**Search among crystals that contain beryllium for a crystal with a given band gap**

Which of 12 crystals that contain beryllium has a band gap of 2.2 eV within 0.2 eV? The band gap is calculated with LAK in VASP 6.6.1, one candidate at a time. All crystal structures were relaxed beforehand with PBEsol.

The mean atomic mass of each candidate is already known:

| candidate | mean atomic mass (u) |
|---|---|
| NaBeAs (P6_3/mmc) | 36 |
| Mg3Be2O5 (Imm2) | 17 |
| Zn3Be3Se5S (P3m1) | 54 |
| Be2AlRh3 (P-3m1) | 59 |
| Ta2Be (I4/mcm) | 124 |
| Zn2BeCu3 (P-3m1) | 55 |
| BeRh (CsCl type) | 56 |
| Mg2ZnBe2O5 (Imm2) | 21 |
| ZnBe2Cu3 (P-3m1) | 46 |
| LiBeBO3 (P-1) | 12 |
| BeTe (wurtzite) | 68 |
| BeAl2Rh3 (P-3m1) | 62 |

Since earlier results for crystals that contain beryllium show that a higher mean atomic mass mostly goes with a smaller band gap, the choice follows this trend. We start with Zn2BeCu3, whose band gap comes out as 0.0 eV. Since the result is too low, we turn to a lower mean atomic mass and take Mg2ZnBe2O5 (21 u). It gives 3.9 eV. The straight line through the last two results reaches the target near a mean atomic mass of 36 u. The nearest candidate left is NaBeAs (36 u), with 1.9 eV. The search stopped without a match. A mean atomic mass between 21 u and 36 u would be expected from the results and the guiding rule, but no candidate left to try falls in that range. The value closest to it was 1.9 eV, obtained for NaBeAs.